### Search over biaxial strain in the (001) plane for the mean nearest-neighbour distance of ThPd2Si2 (I4/mmm)

Calculations with r2SCAN in the unnamed code were used to find the biaxial strain in the (001) plane at which the mean nearest-neighbour distance of ThPd2Si2 (I4/mmm) came to 2.5907 Å, to within 0.0007 Å. Runs were available for 0, +0.8, +1.6 and +2.4 %, and only for these.

The search began at 0 %, which gave 2.5849 Å. The value so far was too low. Because stretching a crystal usually moves its atoms apart, the next run used +0.8 %, which gave 2.5906 Å. The result lay within the tolerance of the target, so no further runs were made.